The task is to find the strain along [100] under uniaxial stress for which the maximum zone-centre phonon frequency without LO shift of HfO2 (P4_2/nmc) equals 665 cm⁻¹, allowing 1 cm⁻¹. Runs are done with PET-OMAD-S in UPET. The available settings are -1.5, 0, +1.5 and +3 %. No runs are possible between or beyond them.

The first calculation, at +1.5 %, comes out at 651 cm⁻¹. Too low so far, and one run does not show which way to move. Second run at 0 %: 655 cm⁻¹. Not there yet, though the trend is right. The run at -1.5 % gives 665 cm⁻¹. Inside the tolerance, so search finished. Total: three runs.